Exercise: at which pressure does the minimum direct gap of ZnGeO3 (R-3) reach 2.72 eV, within 0.01 eV? We answer this with calculations using PBE in VASP 6.6.1. The atomic positions and cells had already been relaxed with PBEsol. Only the following settings can be computed: 0, 1.5, 3 and 4.5 GPa.

Start with 0 GPa. The calculation returns 2.59 eV. Since the first run sits at the end of the range and gives a value that is too low, only one direction is open. We try 3 GPa. This gives 2.72 eV. That is within the tolerance, and no further run is needed.